This protocol describes a search for the biaxial strain in the (0001) plane at which the mean nearest-neighbour distance of MoS2 (P6_3/mmc) equals 2.3945 Å within 0.0010 Å. All runs use r2SCAN+D3(BJ) in the unnamed plane-wave code. Keep in mind that calculations are possible at -1.6, -0.8, 0, +0.8 and +1.6 % and at no other settings.

Run 1 is made at 0 %. Result: 2.4004 Å.

Known from physics: stretching a crystal usually moves its atoms apart. With the current value too high, the search moves to −0.8 % and obtains 2.3947 Å.

This lies within the tolerance around the target of 2.3945 Å, so the search ends after two runs.